Selection of a crystal with a chosen mean nearest-neighbour distance from crystals of space group Immm

This search runs through 11 crystals of space group Immm to find a mean nearest-neighbour distance of 2.111 Å, allowing 0.020 Å. Calculations with PET-OMat-S in UPET 0.3.1 are done for one crystal at a time. For all candidates, the mean atomic mass is known in advance. The values are as follows.

```
candidate	mean atomic mass (u)
ZrHf4N5	87.52
Sc4InN5	36.47
CrNi2	56.46
Ti2VC3	30.45
Co2RuSi6	43.05
TiW3Si8	68.67
Sr3As2	82.54
Sc6GaInN8	35.40
TiNb2N3	45.95
Al3CoNiRh	50.25
TiVSi2	38.74
```

Previous results for crystals of space group Immm relate the two properties. Those with a higher mean atomic mass mostly have a larger mean nearest-neighbour distance, and this directs the choice.

Starting with Sr3As2, the result is 3.121 Å. Since the value is too high, the search moves to a lower mean atomic mass. Ti2VC3, with 30.45 u, gives 2.124 Å. This is the crystal sought. The search ends after two runs.